In this part we want to find which of 10 crystals that contain iron has a net spin moment per atom of 0.491 μB, within 0.030 μB. The net spin moment per atom is calculated for one candidate at a time with LDA in VASP.

For each candidate, the density of states near the Fermi level is known from previous calculations:

```
candidate           DOS within 0.2 eV of the Fermi level (states/eV per atom)
InFeO3 (P6_3/mmc)                                                         0.7
Fe2Si (P-3m1)                                                             0.7
FePd6Sb (P4/mmm)                                                          0.8
Fe2SnPbO6 (P4/mmm)                                                        0.5
Fe2SiO4 (I-42m)                                                           0.7
SrZrFe2O6 (P4/mmm)                                                        0.6
TiIn2FeO6 (P-6m2)                                                         0.5
CrFeNi4Pt2 (Pmmm)                                                         1.2
Mn2FeAuO4 (Pmmm)                                                          0.8
FeNi3 (Pmmm)                                                              1.1
```

Our choice was guided by earlier results for crystals that contain iron, where those with a higher density of states near the Fermi level mostly also have a larger net spin moment per atom. For SrZrFe2O6, our first candidate, we get a net spin moment per atom of 0.319 μB. Since this is too low, the next candidate should have a higher density of states near the Fermi level. We chose InFeO3 (0.7 states/eV per atom) and got 0.501 μB. Since this is within the tolerance of the target, we can stop here.